# A scan over the biaxial strain in the (001) plane to reach a wanted strain normal to the plane for Ti2WGe6 (C222)

Our aim is a strain normal to the plane of −0.96 % for Ti2WGe6 (C222), within 0.10 %. The setting to vary is the biaxial strain in the (001) plane, and each run is a PBEsol calculation in VASP. Runs can be done at -3, -1.5, +1.5 and +3 %, but not at any setting in between or beyond.

A first calculation at +1.5 % yields −0.49 %. Physics helps here: a crystal that is stretched in a plane usually gets thinner across it. As the current value is too high, we move to +3 %. The result is −1.02 %. This run at +3 %, with −1.02 %, is close enough to −0.96 %, and the search ends here after two runs. Interpolation between the runs places exactly −0.96 % at about +2.83 %.